The question here is the pressure at which GePbCO6 (P2) attains a density of 5.608 g/cm³, within 0.030 g/cm³, and it is answered by calculations with PBE in VASP 6.6.1. Runs could be performed at 0, 2.5, 5 and 7.5 GPa and at no other settings.

The first run, at 0 GPa, gives 4.978 g/cm³. Here the value was too low, and pressure raises the density. The next setting chosen on that basis was 5 GPa, giving 5.404 g/cm³. Drawing a straight line through the last two results puts the target near 7.4 GPa, so the next run is at 7.5 GPa, the closest setting available. It gives 5.599 g/cm³. The result falls within the tolerance, which concluded the search.